Our goal: tune the pressure until the mean nearest-neighbour distance of IrO2 (rutile) comes to 1.9513 Å, to within 0.0005 Å. Each run is a PBEsol calculation done in VASP. The list of possible settings is short: 0, 1.5, 3 and 4.5 GPa. Nothing outside that list can be run.

First we try 0 GPa. The result is 1.9589 Å.

The result is too high. It helps to recall that pressure usually brings the atoms closer together. Following that, we try 3 GPa, which gives 1.9515 Å.

That is within the tolerance, and the search stops after two runs.